### Matching a required net spin moment per atom within crystals that contain tin

We search 10 crystals that contain tin for a net spin moment per atom of 0.342 μB within 0.050 μB, running HSE06 in the unnamed plane-wave code on one candidate after another.

The following table gives the volume per atom of the candidates, taken from earlier calculations.

```
candidate          volume per atom (Å³)
HfVSn2O8 (Immm)                   11.59
Fe2PtSn (F-43m)                   15.23
Fe2RuSn (F-43m)                   14.51
MoSnO4 (I4_1md)                   11.68
CoRu5Sn6 (C2/m)                   19.30
FeSn (P6/mmm)                     19.33
FeRu5Sn6 (C2/m)                   19.35
V6AlSn (Pm-3)                     14.10
CoNiPd4Sn2 (Pmmm)                 15.21
VSnO4 (Cmmm)                      10.81
```

Among crystals that contain tin, those with a larger volume per atom mostly have a larger net spin moment per atom, according to earlier results. We use this to choose the next candidate.

The first calculation, for Fe2PtSn, returns a net spin moment per atom of 1.525 μB. The result exceeds the target. We move to a smaller volume per atom and take VSnO4 (10.81 Å³), which yields 0.167 μB. The straight line through the two latest results hits the target near a volume per atom of 11.38 Å³. HfVSn2O8, at 11.59 Å³, is the nearest remaining choice and returns 0.083 μB. The value for HfVSn2O8 goes the wrong way despite its volume per atom. The rule of thumb has limits, and the search carries on. To raise the value, we pick a crystal with a larger volume per atom, V6AlSn at 14.10 Å³. It gives 0.344 μB. This crystal fits the target of 0.342 μB, and the search stops here.